# Searching over share of Na replaced by Cs for a target Poisson's ratio in NaCl (rock salt)

The task is to find the share of Na replaced by Cs at which NaCl (rock salt) has a Poisson's ratio of 0.297. A result within 0.002 counts. We use PBEsol in VASP. We can only run the calculation at a fixed set of settings. These are 0, 25, 50, 75 and 100 %.

The first run is at 25 %. It gives 0.288.
Too low. We need a second point to see which way the value moves. At 50 % it is 0.298.
This is within the tolerance, and the search ends. In total we made two runs.